Using PBEsol in VASP, the bulk modulus is calculated for one candidate after another, in order to find which of 15 crystals that contain cadmium reaches 111.55 GPa within 4.00 GPa. The formation energy of each candidate is known from earlier calculations and is listed below.

| candidate | structure | formation energy (eV/atom) |
|---|---|---|
| Cd4Se3S | Cm | -0.57 |
| SrCdF4 | P4/nmm | -3.05 |
| CdSnO3 | R32 | -1.48 |
| MgCdO2 | P-4m2 | -1.84 |
| Li3Cd | Fm-3m | -0.17 |
| AlCd2AgTe4 | I-42m | -0.34 |
| Cd6Te5S | P31m | -0.41 |
| Cd2PI | P3m1 | -0.25 |
| CdTe | zinc blende | -0.38 |
| Mg3Zn2CdSe3S3 | P31m | -1.01 |
| MgZn4CdO6 | P3m1 | -1.59 |
| Cd2TeSe | R3m | -0.45 |
| Al2CdSnSb4 | Cm | -0.03 |
| Zn3Cd2Te2S3 | R3m | -0.51 |
| Mg3ZnCd2Te6 | Cm | -0.60 |

The choice is guided by earlier results for crystals that contain cadmium: where the formation energy is higher, the bulk modulus mostly takes a smaller value.

The first crystal calculated is Cd2PI, with a result of 28.27 GPa. To raise the result, the search moves to a lower formation energy: MgCdO2, with -1.84 eV/atom, gives 112.36 GPa. This crystal therefore satisfies the condition, and the search ends after two runs.